At which pressure does the lattice parameter b of Ge5Sn (Cm) reach 4.060 Å, within 0.002 Å? Calculations with r2SCAN in VASP 6.6.1 answer this. Only the values 0.5, 1, 1.5 and 2 GPa can be sampled in the calculations.

A first run at 1 GPa yields 4.081 Å. The last value was too high. It is known that pressure usually shortens the lattice parameters. This points to 1.5 GPa as the next setting. The run gave 4.071 Å.

The last two runs, joined by a straight line, point to about 2.05 GPa. At 2 GPa, the nearest available setting, the result is 4.061 Å. The value is within the tolerance. No further runs are needed. The search took three runs.